At which pressure does AlGa2InSb4 (Cm) reach a lattice parameter a of 14.424 Å, within 0.030 Å? PET-OMat-S calculations in UPET 0.3.1 answer this. Only the settings 0, 1.5, 3, 4.5 and 6 GPa are available for runs.

The run at 0 GPa comes out at 14.835 Å. So far the value is too high, and pressure usually shortens the lattice parameters. This points to 1.5 GPa, giving 14.674 Å.

A linear estimate puts the target at about 3.8 GPa, so 4.5 GPa is next and gives 14.422 Å. The result is close enough to 14.424 Å, so the search is complete after three runs.